Target: a density of 6.550 g/cm³, within 0.300 g/cm³, among 11 crystals of space group P-3m1. Method: PBEsol in GPAW, one candidate per run. The following table lists the candidates with their mean atomic mass, which is known beforehand.

| candidate | mean atomic mass (u) |
|---|---|
| Zn2Cr3Au | 80.62 |
| Ta2Nb | 151.60 |
| SrHfBr2 | 106.48 |
| Sr3Sc2TiO9 | 36.31 |
| MnCdTe2 | 105.64 |
| SiGeSn | 73.14 |
| Li3LaBi2 | 96.28 |
| CrFeSb2 | 87.84 |
| Hf3Zn2Au | 143.87 |
| Cd3Se2S | 87.87 |
| SrMg2Sb2 | 75.95 |

Among crystals of space group P-3m1, a higher mean atomic mass has mostly gone together with a higher density in earlier results. The search uses this as a guide. The first run is for Hf3Zn2Au and gives 13.233 g/cm³. The value is too high, so the search turns to a lower mean atomic mass: SrMg2Sb2, at 75.95 u, gives 4.270 g/cm³. The straight line through the two latest results reaches the target at a mean atomic mass near 93.23 u, so Li3LaBi2, at 96.28 u the nearest remaining choice, is calculated next. It gives 6.718 g/cm³. With this the search is complete. This crystal meets the target of 6.550 g/cm³ within the tolerance.